The aim is to find the biaxial strain in the (001) plane at which the mean nearest-neighbour distance of Fe3Co4Ni5 (Pmm2) reaches 2.5043 Å, to within 0.0005 Å. This is answered with EAM calculations in LAMMPS. The set of permitted settings is limited to 0, +0.5, +1 and +1.5 %, and any run must use one of these.

Starting at +0.5 % yields 2.5012 Å. This is below the target, and a single run does not show which way to move, so a second run is made at 0 %. It gives 2.5044 Å. With this the target of 2.5043 Å is met to within tolerance, and no further runs are needed.